The aim was to find, among 9 crystals of space group Cm, one whose longitudinal speed of sound is 5.978 km/s to within 0.060 km/s, calculating candidates one after another with SevenNet-0 in SevenNet. The candidates and their known mean atomic mass are as follows.

| candidate | mean atomic mass (u) |
|---|---|
| LuGa3O6 | 48.0 |
| Si7Ge4Pb | 57.9 |
| Mg2In2CdSiO8 | 39.1 |
| Ta2VMoO8 | 53.1 |
| YAlInN3 | 45.5 |
| Al5Ga3SbP7 | 42.7 |
| AlGaIn2O6 | 42.2 |
| GaCdCuS3 | 57.0 |
| Zr2Sn2Te3SeS4 | 84.2 |

Earlier results for crystals of space group Cm show that those with a higher mean atomic mass mostly have a lower longitudinal speed of sound, which guides the choice among these candidates.

The search began with Si7Ge4Pb, with a result of 4.761 km/s. Too low, so a lower mean atomic mass was needed next. AlGaIn2O6, with a mean atomic mass of 42.2 u, yields 5.222 km/s. Since the result is too low, we chose Mg2In2CdSiO8, whose mean atomic mass is lower at 39.1 u, and obtained 5.938 km/s. The result falls within the tolerance, so this is the crystal the search was looking for.